Here the task is to find, among 9 crystals of space group Cmc2_1, a crystal with a band gap of 3.642 eV, within 0.200 eV. The band gap is calculated in VASP with r2SCAN, candidate by candidate. The structures entering these calculations are those obtained earlier by relaxation with PBEsol. The following table gives the known mean atomic mass of every candidate.

```
candidate  mean atomic mass (u)
MoCS                         47
Li2GeO3                      22
CoO                          37
Pt4Si3Ge                    117
AlB2N3                       15
Sc2TiO5                      27
Ta2NbN5                      66
Hf2N2O                       80
Pd4Si3Ge                     73
```

The choice of candidates rests on earlier results for crystals of space group Cmc2_1: in these, a higher mean atomic mass usually comes with a smaller band gap.

First, Li2GeO3 is calculated. Its band gap comes out as 4.380 eV.

Since the value is too high, CoO is chosen next for its higher mean atomic mass of 37 u. It yields 0.338 eV.

By a linear estimate, a mean atomic mass of about 25 u should meet the target. Among the remaining crystals, Sc2TiO5 lies nearest with 27 u. Its result is 3.697 eV.

This crystal meets the target, and the search ends after three runs.